## Finding the pressure that gives Ba2TiSnO6 (P4/mmm) the wanted lattice parameter c

The aim here is to find the pressure at which Ba2TiSnO6 (P4/mmm) has a lattice parameter c of 7.9140 Å, to within 0.0100 Å, using LDA in SIESTA. Runs are only possible at the following settings: 0, 2.5, 5 and 10 GPa.

The first run, at 0 GPa, gives 8.0190 Å.

It is well established that pressure usually shortens the lattice parameters. With the current value too high, the sensible next choice is 5 GPa, and it yields 7.9501 Å.

From a linear estimate based on the last two runs, the target lies at about 7.6 GPa. Running at 10 GPa, the nearest available setting, yields 7.8926 Å.

The target of 7.9140 Å falls in the gap between two neighbouring settings, 5 GPa and 10 GPa. Since neither result is within the tolerance, there is no setting to report. The best available is 10 GPa, which gives 7.8926 Å, and a linear estimate between the two places the target at about 8.1 GPa.